The question is which of 11 sheets that contain tellurium has a minimum direct gap of 1.50 eV, within 0.05 eV. I calculate the minimum direct gap for one candidate at a time with PBE+D3(BJ) in VASP. Known values of the mean nearest-neighbour distance, from earlier calculations, for each candidate:

| candidate | form | mean nearest-neighbour distance (Å) |
|---|---|---|
| GaTe | turned 180°, Te over Te | 2.561 |
| Sc2Te3 | 2 layers | 2.861 |
| GaInTe2 | turned 180°, Te over a hollow | 2.698 |
| TeO2 | single layer | 1.936 |
| MoTe2 | single layer | 2.731 |
| PtSnTeSeS2 | single layer | 2.534 |
| ZrTeSe | 2 layers | 2.753 |
| Al6Te3Se2S | single layer | 2.495 |
| In4TeSe2S | 2 layers | 2.643 |
| BiSbTe3 | turned 180°, Te over Sb | 3.054 |
| ScSbTe2Se | turned 180°, Se over Sc | 2.847 |

Guide for the search: among sheets that contain tellurium, earlier results show that a larger mean nearest-neighbour distance mostly comes with a smaller minimum direct gap.

For the first candidate, BiSbTe3, the result is 0.56 eV. The last value is too low. I continue with In4TeSe2S, whose mean nearest-neighbour distance of 2.643 Å is smaller, and get 1.09 eV. Since the result falls short of the target, I choose Al6Te3Se2S, with a smaller mean nearest-neighbour distance of 2.495 Å. It yields 1.54 eV. This crystal is the one I was looking for, so the search ends here.